# Which of the single layers has the wanted electron affinity

We are looking for an electron affinity of 4.489 eV, within 0.050 eV, among 11 single layers. The electron affinity is calculated for one crystal at a time, with LDA in SIESTA 5.4.2. The structures used here were relaxed beforehand with r2SCAN+rVV10. From earlier calculations we already know the band gap of every candidate:

```json
[
  {"candidate": "GeSnS3", "band gap (eV)": 1.883},
  {"candidate": "TiGeO3", "band gap (eV)": 1.707},
  {"candidate": "Ag2WSe4", "band gap (eV)": 1.149},
  {"candidate": "Ge2Sb2S5", "band gap (eV)": 0.612},
  {"candidate": "NbSn2BiO6", "band gap (eV)": 2.687},
  {"candidate": "Hg2MoO4", "band gap (eV)": 2.457},
  {"candidate": "WTe2", "band gap (eV)": 1.079},
  {"candidate": "GeBiSbTe4", "band gap (eV)": 0.842},
  {"candidate": "MoSe2", "band gap (eV)": 1.486},
  {"candidate": "Hf2TiS6", "band gap (eV)": 0.636},
  {"candidate": "MoTe4Br", "band gap (eV)": 1.078}
]
```

Earlier results for single layers show that those with a larger band gap mostly have a smaller electron affinity. We use this to guide the choice.

Starting with Ag2WSe4, we get 4.215 eV. Since the result is too low, GeBiSbTe4 comes next. Its band gap of 0.842 eV is smaller. The calculation gives 4.319 eV. This is too low, so a crystal with a smaller band gap is chosen next: Hf2TiS6, with a band gap of 0.636 eV. It gives 5.633 eV. The search ends without finding a suitable crystal. By our rule and the values computed so far, the band gap should lie between 0.636 eV and 0.842 eV, yet none of the remaining candidates falls there. The closest result was for GeBiSbTe4, which gave 4.319 eV.